## Finding a crystal with a set minimum direct gap among crystals of space group C2 that contain nitrogen

Runs with PBEsol in VASP are used to find a crystal with a minimum direct gap of 2.28 eV, within 0.07 eV. There are 9 crystals of space group C2 that contain nitrogen to choose from, and they are calculated one at a time.

Previous calculations provide the mean nearest-neighbour distance of all candidates. The table below lists them.

| candidate | mean nearest-neighbour distance (Å) |
|---|---|
| YSc2B3N6 | 1.5453 |
| Ga5As3N2 | 2.1166 |
| Si3Ge3N8 | 1.7633 |
| Al2In5N7 | 2.0075 |
| Si2Ge3PbN8 | 1.7861 |
| Si3Sn3N8 | 1.8010 |
| Mg3Zn3Al4N8 | 1.9436 |
| HfSi3Ge2N8 | 1.7693 |
| Ga4N3F3 | 1.9483 |

Within crystals of space group C2 that contain nitrogen, the minimum direct gap is mostly smaller where the mean nearest-neighbour distance is larger. This rule from earlier results directs the search.

The search starts with Si3Sn3N8. The result is 1.40 eV. The target is higher than this. A smaller mean nearest-neighbour distance is needed. YSc2B3N6, with 1.5453 Å, yields 2.28 eV. This value is close enough to the target. No further crystal is checked.